**The strain along [1-100] under uniaxial stress at which B (R-3m) reaches a chosen band gap**

At which strain along [1-100] under uniaxial stress does B (R-3m) have a band gap of 1.29 eV, within 0.02 eV? To find out, we run LDA calculations in GPAW at several settings. The geometries were taken from an earlier relaxation with PBEsol, a method different from the one used here. Here the available settings are -3, -1.5, 0, +1.5 and +3 %, and results exist for no others.

The search opens with a run at 0 %, which gives 1.37 eV.

That lies above the target. To learn which way to move, we add a run at +1.5 %, which gives 1.45 eV.

A straight line through the last two runs reaches the target at about -1.5 %. The nearest available setting is -1.5 %, which gives 1.29 eV.

This is within the tolerance, so the search ends here after three runs.

In order of execution, the runs just described are summarised below.

```
strain (%),band gap (eV)
0,1.37
1.5,1.45
-1.5,1.29
```